Using r2SCAN+rVV10 in VASP, we calculate the electron affinity of 8 films that contain cadmium one by one until one comes within 0.030 eV of 4.407 eV. All geometries were relaxed with r2SCAN beforehand.

From previous calculations, we already know the band gap of every candidate. They are listed below.

| candidate | crystal structure | film | band gap (eV) |
|---|---|---|---|
| CdTe(10-10) | wurtzite | 15.8 Å | 1.52 |
| MgCd2C3N6(010) | C2/m | 15.5 Å | 2.57 |
| CdO(11-20) | wurtzite | 7.3 Å | 0.96 |
| MgCdSe2(11-20) | R3m | 10.8 Å | 2.31 |
| CdSe(110) | zinc blende | 8.6 Å | 1.74 |
| Cd2TeSe(100) | Pmn2_1 | 4.5 Å | 2.30 |
| Cd5TeSe2S2(100) | I-4m2 | 8.6 Å | 1.50 |
| CdPbSeS(11-20) | P3m1 | 8.1 Å | 1.73 |

The choice is guided by a trend seen in earlier results for films that contain cadmium: the ones with a larger band gap mostly have a smaller electron affinity.

Starting with CdO(11-20), we get 5.094 eV. Too high, so the next candidate should have a larger band gap. We take CdTe(10-10) (1.52 eV) and get 4.033 eV. A linear estimate from the last two results points to a band gap of roughly 1.32 eV. The closest remaining candidate is Cd5TeSe2S2(100), at 1.50 eV, which gives 4.168 eV. The search ends here. From the numbers so far and the rule guiding the search, the crystal we want needs a band gap somewhere between 0.96 eV and 1.50 eV. None of the candidates still untested falls in that range, so we are stopping. The best we saw was Cd5TeSe2S2(100), with 4.168 eV.